# Which biaxial strain in the (0001) plane gives AlGa3O6 (R3) the right minimum optical phonon frequency

Here we're looking for the biaxial strain in the (0001) plane that gives AlGa3O6 (R3) a minimum optical phonon frequency of 151.57 cm⁻¹, within 0.70 cm⁻¹. The calculations are done with PBE in VASP 6.6.1. We can only run it at -1.5, 0, +1.5 and +3 %, so those are the settings to pick from.

At 0 %, the result is 156.27 cm⁻¹. The value is above the target, but one run doesn't tell us which way to move. At +1.5 % we get 151.13 cm⁻¹. That's within the tolerance of the target, so we can stop here.